The aim is to find, among 8 crystals that contain indium, one whose minimum direct gap is 1.06 eV within 0.04 eV. Candidates are done one at a time, with PBEsol in GPAW. Before these calculations, all crystal structures had been relaxed with r2SCAN.

The mean atomic mass of each candidate is already known:

| candidate | mean atomic mass (u) |
|---|---|
| Ti2InAgO6 (I-42m) | 41.44 |
| LiInO2 (I4_1/amd) | 38.44 |
| AlGa2InP4 (P-42m) | 50.64 |
| Al2GaInN4 (P3m1) | 36.82 |
| AlGaIn2As4 (P-42m) | 78.25 |
| Zn2InCuS4 (I-42m) | 54.67 |
| Al3InP4 (Pm) | 39.96 |
| ScInCd2O5 (P6_3/mmc) | 51.62 |

Among crystals that contain indium, those with a higher mean atomic mass mostly have a smaller minimum direct gap. Earlier results show this. The search uses it.

The search starts with Al3InP4. The result is 1.72 eV. This is above the target. A candidate with a higher mean atomic mass is needed, and Zn2InCuS4 (54.67 u) is chosen. It gives 0.73 eV. A straight line through the last two results puts the target at a mean atomic mass of about 49.77 u. Of the candidates left, AlGa2InP4 is closest, at 50.64 u. It gives 1.43 eV. A straight line through the last two results reaches the target at a mean atomic mass near 52.77 u. The closest candidate still left is ScInCd2O5 (51.62 u), which gives 0.84 eV. The expected range for the mean atomic mass is 50.64 u to 51.62 u. It follows from the results so far and the rule that guided the search. No untried candidate lies inside it. The closest result was ScInCd2O5's, at 0.84 eV. The search ends here.